## Target formation energy of AlInS3 (R32): search over the share of S replaced by Se

At which share of S replaced by Se does AlInS3 (R32) reach a formation energy of -0.753 eV/atom, within 0.010 eV/atom? This is answered with PET-MAD-S 1.6 calculations in UPET. Only the settings 0, 16.7, 50, 83.3 and 100 % are available for calculation.

The first run, at 50 %, gives -0.859 eV/atom. The value lies too low. To find which way to go, the next run is at 0 %, and it gives -0.972 eV/atom. A linear estimate gives about 97 %. The nearest setting that can be used is 100 %. It gives -0.758 eV/atom. The target is met within the tolerance. The search ends with this run.